Which of 12 films that contain scandium has an ionisation energy of 4.40 eV, within 0.10 eV? I calculated the ionisation energy with PBEsol in Quantum ESPRESSO 7.5, one candidate at a time.

I start from the band gaps obtained in earlier calculations, which the table below gives for each candidate.

```
candidate            crystal structure                     film  band gap (eV)
Sc2Al3Ga5N10(11-20)                  –   8 Å, Sc at the surface          2.104
Sc3C2F(11-20)                    P-3m1                    5.0 Å          0.244
Sc2Si2O7(110)                     C2/m                    5.1 Å          3.725
ScBS3(100)                       I-4m2                    6.8 Å          0.202
NaScO2(11-20)                     R-3m                    7.9 Å          2.939
Sc3Al2N5(110)                   I4/mmm                    8.7 Å          0.845
YScInN3(100)                      C2/m                   14.7 Å          0.533
Sc2Al5N7(110)                        –  11 Å, Sc at the surface          1.615
Y2ScAlO6(11-20)                      –    8 Å, O at the surface          3.705
ScTaO4(001)                       P2/c                    7.7 Å          3.030
Sc4AlN5(110)                      I4/m                   19.6 Å          0.389
ScNbO4(001)                       P2/c                   10.1 Å          3.076
```

I relied on a trend seen in earlier results for films that contain scandium: where the band gap is larger, the ionisation energy is mostly higher as well.

My first calculation was for Y2ScAlO6(11-20). The result is 6.09 eV. Since the result is too high, the next candidate has a smaller band gap. I chose Sc2Al3Ga5N10(11-20) (2.104 eV), which gives 4.48 eV. I therefore take this crystal as the answer to the search, after two runs in total.